Using MACE 0.3.16 with MACE-MPA-0, we calculate the longitudinal speed of sound of 10 crystals that contain gallium, one at a time, until one reaches 4.1 km/s within 0.1 km/s.

We list the known mean atomic mass for each candidate here.

```
candidate,structure,mean atomic mass (u)
GaIn2Sb3,P3m1,110.8
Ga3B2SbAs3N3,P31m,51.6
Ga4InSb5,I-4,100.3
Al3Ga2InSb6,Pm,88.8
AlGaIn6P8,Pm,64.6
GaCd2CuSe4,Cm,84.2
NaGaSe2,I-42d,62.7
LaAl2Ga5O12,R3,36.7
Ga2FeTe4,P-42m,100.8
Ga6PN5,P31m,43.3
```

Earlier results for crystals that contain gallium show that those with a higher mean atomic mass mostly have a lower longitudinal speed of sound, which guides our choice among them.

LaAl2Ga5O12 comes first, and its longitudinal speed of sound is 6.9 km/s.

The value is above the target. The next candidate should have a higher mean atomic mass. Ga4InSb5 has 100.3 u, and it gives 3.8 km/s.

A straight line through the last two results puts the target at a mean atomic mass of about 94.1 u. The closest remaining candidate is Al3Ga2InSb6 (88.8 u), which gives 4.1 km/s.

This is the crystal we were after, which completes the search.